Aim: a crystal among 15 crystals of space group P4mm with an elastic constant C44 of 37.7 GPa, within 1.0 GPa. Method: MACE-MPA-0+D3(BJ) in MACE, one candidate at a time.

Known values of the volume per atom, from earlier calculations, for each candidate:

```
candidate,volume per atom (Å³)
TlSbO2,19.742
MgPbO2,16.991
Cu2Bi2SeSO2,16.365
MgSn5O6,17.869
MgSn3O4,17.677
Ca2TaGaN4,13.761
ZnPb3O4,18.372
Ba2TaGaN4,16.339
Bi2IBrO2,22.005
CaTi3Pb2O9,12.398
BaCaTi2O6,12.408
CdPb3O4,19.225
CdPbO2,17.867
ScAl2GaN4,9.536
Cu2ICl,21.368
```

Guide for the search: among crystals of space group P4mm, earlier results show that a larger volume per atom mostly comes with a lower elastic constant C44.

1. The first candidate is CdPbO2, which gives 9.8 GPa.
2. Too low. The next candidate has a smaller volume per atom: Ba2TaGaN4 (16.339 Å³). The result is 34.3 GPa.
3. With the result below the target, I go to a smaller volume per atom and calculate Ca2TaGaN4 (13.761 Å³). It gives 38.1 GPa.

This is the crystal sought. The search is complete.